Out of 9 crystals of space group Cm that contain sulfur, I wanted one whose Young's modulus came to 55.0 GPa within 0.7 GPa. I ran MACE-MPA-0+D3(BJ) calculations in MACE, one candidate after another.

Values of formation energy for all candidates were available from earlier calculations, as follows:

| candidate | formation energy (eV/atom) |
|---|---|
| Al6Se5S | −0.704 |
| Hg7Te5SeS | −0.115 |
| Zn5CdSe2S4 | −0.767 |
| Al8Se7S | −0.691 |
| Bi5SbS9 | −0.462 |
| In8Se7S | −0.514 |
| Zn4Cd4Te7S | −0.384 |
| Ga8Se7S | −0.616 |
| Hf2Sn2Se3S5 | −1.040 |

Earlier results for crystals of space group Cm that contain sulfur showed that those with a higher formation energy mostly had a lower Young's modulus, so I used that to guide the choice.

The first candidate was Zn4Cd4Te7S, and its Young's modulus came out as 41.1 GPa.

The result fell short, so the next pick was Al6Se5S, which has a lower formation energy (−0.704 eV/atom). That gave 55.0 GPa.

After two runs, Al6Se5S gave 55.0 GPa, which was within tolerance.